**Finding a target band gap among crystals of space group Pnma that contain sulfur**

Among 10 crystals of space group Pnma that contain sulfur, one with a band gap of 2.39 eV, within 0.08 eV, was sought. Each candidate was calculated in turn with PBE in GPAW. Values of the formation energy were available from earlier calculations for all candidates. They are collected in the table below.

```
candidate  formation energy (eV/atom)
GeAs2S4                        -0.156
TaTlS3                         -0.802
CuSbS2                         -0.258
CuAsS                          -0.181
AgAsS                          -0.086
PbAs2S4                        -0.237
Ba2ZnS3                        -1.684
AuAsS                           0.031
MnAsS                          -0.267
Sr2ZnS3                        -1.676
```

Candidates were chosen using a trend seen in earlier results for crystals of space group Pnma that contain sulfur, where a higher formation energy mostly came with a smaller band gap. The search started from PbAs2S4, which gave 0.78 eV. The value fell short of the target, so the search moved to a lower formation energy, taking Sr2ZnS3 (-1.676 eV/atom). It gave 2.44 eV. This crystal satisfied the target within the tolerance, and no further candidates were checked.